At which biaxial strain in the (100) plane does the mean nearest-neighbour distance of LiRh3 (Imm2) reach 2.6160 Å, within 0.0020 Å? Answered by PBE calculations in VASP 6.6.1. Settings other than -1.6, -0.8, 0, +0.8 and +1.6 % cannot be run.

At 0 % the result is 2.6015 Å. So far the value is too low. It is known that stretching a crystal usually moves its atoms apart, so the next run uses +0.8 % and gives 2.6153 Å. The target of 2.6160 Å is met within tolerance, so the search stops here.